What biaxial strain in the (0001) plane gives WMo3S8 (P-6m2) the maximum zone-centre phonon frequency without LO shift we want?

The aim is to find the biaxial strain in the (0001) plane that gives WMo3S8 (P-6m2) a maximum zone-centre phonon frequency without LO shift of 472.4 cm⁻¹, within 0.7 cm⁻¹. This is worked out with a series of calculations using PBE+D3(BJ) in the unnamed code. Results can be obtained for -1, 0, +1 and +2 % and nothing in between.

The first run, at 0 %, gives 468.5 cm⁻¹. The value is below the target, and it is not yet clear which way the setting should change. At +2 % the result is 459.2 cm⁻¹. The last two runs, joined by a straight line, reach the target at roughly -0.8 %. So the next run is at -1 %, the nearest setting available, giving 472.6 cm⁻¹. That is close enough, and the search ends.

The following table gathers the runs from start to finish, in the order they were made.

```json
[
  {"strain (%)": 0, "max. phonon at Γ, no LO shift (cm⁻¹)": 468.5},
  {"strain (%)": 2, "max. phonon at Γ, no LO shift (cm⁻¹)": 459.2},
  {"strain (%)": -1, "max. phonon at Γ, no LO shift (cm⁻¹)": 472.6}
]
```